### Adjusting biaxial strain in the (001) plane to reach a given strain normal to the plane in Na3Ag3I2O2 (P-4m2)

This search finds the biaxial strain in the (001) plane for which Na3Ag3I2O2 (P-4m2) reaches a strain normal to the plane of 0.97 %, with a tolerance of 0.20 %. Runs use PBEsol in VASP 6.6.1. Calculations can be set up at -2, -1, +1 and +2 % and at no other settings.

The search begins at +2 %, with a result of -1.84 %.

The current value is too low, and a crystal that is stretched in a plane usually gets thinner across it. The search therefore moves to +1 %. The result there is -0.98 %.

A straight line through the last two runs reaches the target near -1.3 %. The nearest available setting, -1 %, gives 1.07 %.

The target is met within the tolerance, which ends the search.